This section looks for an electron affinity of 2.40 eV among 12 films that contain magnesium, with a tolerance of 0.06 eV. Calculations use HSE03 in VASP 6.6.1 and are done one by one. Structures were taken from an earlier relaxation with PBEsol.

The table below lists the band gap of each candidate from earlier calculations.

```
candidate        crystal structure                    film  band gap (eV)
MgTi2SnO6(0001)                  –  9 Å, Sn at the surface          3.770
MgHg2SeS2(100)               I-4m2                   4.2 Å          2.160
MgTiO3(0001)                   R-3                  18.5 Å          4.988
MgZn3O4(11-20)                P3m1                   8.1 Å          3.071
MgTi2GeO6(0001)                  –  9 Å, Ge at the surface          3.323
Mg4CdS5(100)                 I-4m2                   6.0 Å          3.425
Mg3Bi2(11-20)                P-3m1                   4.7 Å          1.261
MgGeN2(100)                 Pna2_1                   8.3 Å          2.292
MgO(10-10)                wurtzite                   5.7 Å          4.140
MgZnO2(11-20)                 P3m1                   8.2 Å          3.361
Mg2SeS(11-20)                 R-3m                   9.4 Å          1.762
Mg2BrCl3(11-20)              P-6m2                   6.5 Å          4.077
```

Earlier data on films that contain magnesium show a trend. A larger band gap mostly comes with a smaller electron affinity.

1. We start with MgZnO2(11-20), which gives 3.21 eV.
2. The result exceeds the target. We move to MgTiO3(0001), with a larger band gap of 4.988 eV, and get 1.88 eV.
3. A straight line through the last two results puts the target at a band gap of about 4.352 eV. Of those left, MgO(10-10) is nearest, with 4.140 eV. It gives 2.37 eV.

This is the crystal sought. The search ends after three runs.